Searching among films that contain phosphorus for a target ionisation energy

This section seeks, among 8 films that contain phosphorus, one whose ionisation energy is 5.697 eV within 0.030 eV. Each candidate is calculated in turn with PBEsol in GPAW. The crystal structures had been relaxed beforehand with LDA.

The table below lists the band gap of each candidate, taken from earlier calculations.

```
candidate        crystal structure                   film  band gap (eV)
Si15P2N18(0001)                  –  7 Å, P at the surface           1.33
Al2GaP3(11-20)                P3m1                  5.8 Å           0.34
Ga2AsP(11-20)                  R3m                  5.8 Å           0.16
GaAlP2(11-20)                 P3m1                  7.6 Å           1.76
AlInSbP(11-20)                 R3m                  8.4 Å           0.92
Al2AsP(11-20)                 P3m1                  7.8 Å           1.73
InCuPI(11-20)                  R3m                  6.2 Å           0.73
Ga2SbP(11-20)                  R3m                  4.0 Å           1.56
```

Among films that contain phosphorus, a larger band gap has mostly gone with a higher ionisation energy in earlier results, and the choice of candidates follows this. A first calculation for Al2GaP3(11-20) yields 5.486 eV. With the value too low, InCuPI(11-20) follows, having a larger band gap of 0.73 eV. It gives 4.832 eV. Against the rule of thumb, InCuPI(11-20) lands further from the target, which shows that band gap alone does not decide the outcome. The search goes on. With the value too low, GaAlP2(11-20) follows, having a larger band gap of 1.76 eV. It gives 5.716 eV. With this result inside the tolerance, the search among crystals ends after three runs.